Among 13 crystals that contain strontium, one with a Young's modulus of 167.7 GPa within 7.0 GPa is sought. The calculations use MACE-MPA-0 in MACE, one candidate at a time.

From earlier calculations, formation energy is already known for each candidate:

```json
[
  {"candidate": "SrCaZr2Nb4O16 (C2)", "formation energy (eV/atom)": -3.04},
  {"candidate": "BaSrCu2Ge6 (Amm2)", "formation energy (eV/atom)": -0.33},
  {"candidate": "SrPt3O6 (Cmmm)", "formation energy (eV/atom)": -1.17},
  {"candidate": "Ba3SrHf4O12 (Im-3m)", "formation energy (eV/atom)": -3.52},
  {"candidate": "Sr3Al2O6 (I4/mmm)", "formation energy (eV/atom)": -3.04},
  {"candidate": "SrSn2PbO6 (Fm-3m)", "formation energy (eV/atom)": -1.93},
  {"candidate": "SrCa2BiP (P4/mmm)", "formation energy (eV/atom)": -0.90},
  {"candidate": "BaSrO4 (I422)", "formation energy (eV/atom)": -1.86},
  {"candidate": "BaSrGa2As2 (Pm)", "formation energy (eV/atom)": -0.72},
  {"candidate": "BaSrHfTiO6 (I-4)", "formation energy (eV/atom)": -3.38},
  {"candidate": "BaSrRu2O6 (Fm-3m)", "formation energy (eV/atom)": -1.87},
  {"candidate": "SrNiWAs2 (I-4m2)", "formation energy (eV/atom)": -0.43},
  {"candidate": "SrHf2PbO6 (Pmm2)", "formation energy (eV/atom)": -3.13}
]
```

For crystals that contain strontium, earlier results indicate that Young's modulus mostly falls where formation energy is higher. The search uses this to pick candidates. Starting with Ba3SrHf4O12, the calculation gives 233.8 GPa. Since the result is above the target, SrSn2PbO6 is chosen next for its higher formation energy of -1.93 eV/atom. Its result is 197.6 GPa. From the last two results, a straight line points to a formation energy of about -0.62 eV/atom. Closest to that is BaSrGa2As2, with -0.72 eV/atom, which gives 55.1 GPa. Joining the last two results by a straight line gives a formation energy of about -1.68 eV/atom. BaSrO4, with -1.86 eV/atom, is nearest among those left and yields 63.8 GPa. Too low. Next is BaSrRu2O6, whose formation energy of -1.87 eV/atom is lower, with a result of 162.8 GPa. The target is reached with BaSrRu2O6, at 162.8 GPa. In total, five runs were needed.